## Screening crystals that contain niobium for a target value of the formation energy

Among 14 crystals that contain niobium, one is sought whose formation energy equals -3.0668 eV/atom within 0.1000 eV/atom. The candidates are calculated one after the other with PBEsol in VASP.

The table below lists the mean atomic mass of each candidate, which is already known.

| candidate | structure | mean atomic mass (u) |
|---|---|---|
| TaNbW4 | Cmme | 168 |
| Ta3NbSi4 | Pmmm | 94 |
| Nb4CN2 | I-4m2 | 59 |
| Nb3V3CoRh | R3 | 74 |
| ZrTi2NbN4 | P2/m | 42 |
| ZrTi2NbO8 | Pmm2 | 34 |
| Ta2NbSiC2 | P-3m1 | 84 |
| NbVN2 | Fdd2 | 43 |
| Nb3W2 | Fmmm | 129 |
| KEuHfNbO6 | F-43m | 56 |
| TiNbS4 | I4_1/a | 45 |
| Ti3Nb2Ru5 | P2/m | 83 |
| NbAl2Pt | Pmc2_1 | 85 |
| Nb2GaC | R-3m | 67 |

Among crystals that contain niobium, a higher mean atomic mass has in earlier results mostly gone with a higher formation energy, and the search is guided accordingly.

The search begins with NbVN2. Its formation energy is calculated to be -1.3339 eV/atom. As the value exceeds the target, the next candidate should have a lower mean atomic mass. This is ZrTi2NbO8, at 34 u, which gives -3.0148 eV/atom. This crystal therefore satisfies the condition, and the search ends after two runs.